**Screening crystals of space group P-3m1 for a target effective hole mass**

This entry searches 10 crystals of space group P-3m1 for an effective hole mass of 1.06 mₑ within 0.04 mₑ, calculating one candidate at a time by LDA in FLEUR MaX-R8.1. Before these calculations I relaxed the crystal structures with a different method, PBE.

Earlier calculations give the following values of band gap for the candidates.

| candidate | band gap (eV) |
|---|---|
| LuYAl2O6 | 3.362 |
| ScInN2 | 0.590 |
| ScAlAg2O4 | 1.496 |
| Mg2GeO4 | 3.205 |
| YGa2N3 | 0.984 |
| Sc2AlN3 | 0.300 |
| CdSnPb4Te6 | 0.495 |
| MgPb2Te2Se | 0.400 |
| KLiCu2Te2 | 0.639 |
| Mg2PbSe2S | 0.978 |

In earlier results for crystals of space group P-3m1, crystals with a larger band gap mostly had a larger effective hole mass. I rely on this when picking the next candidate. For KLiCu2Te2, the first candidate, the result is 0.21 mₑ. Since the result lies below the target, I choose a candidate with a larger band gap. It is ScAlAg2O4 (1.496 eV), and the result is 0.78 mₑ. Too low. I therefore pick Mg2GeO4, whose band gap is larger at 3.205 eV, and obtain 4.60 mₑ. After three runs, I have not found a suitable crystal. The results and the search rule place the band gap of the wanted crystal between 1.496 eV and 3.205 eV, and no candidate left untried lies in that interval. The nearest value I obtained was 0.78 mₑ, for ScAlAg2O4.